At what pressure does the lattice parameter b of PdPtSiGe (Pm) come to 3.601 Å, within 0.004 Å? Calculations with PBE in the unnamed plane-wave code answer this. The available settings are limited to 0, 2.5, 5, 7.5 and 10 GPa.

At 7.5 GPa, the first calculation yields 3.559 Å.

Our current value is too low, and pressure usually shortens the lattice parameters. The search therefore moves to 5 GPa, which gives 3.579 Å.

Drawing a straight line through the last two results, we expect the target near 2.3 GPa. We take the closest available setting, 2.5 GPa, and get 3.600 Å.

That meets the target: at 2.5 GPa the value is 3.600 Å, close enough to 3.601 Å, after three runs in total.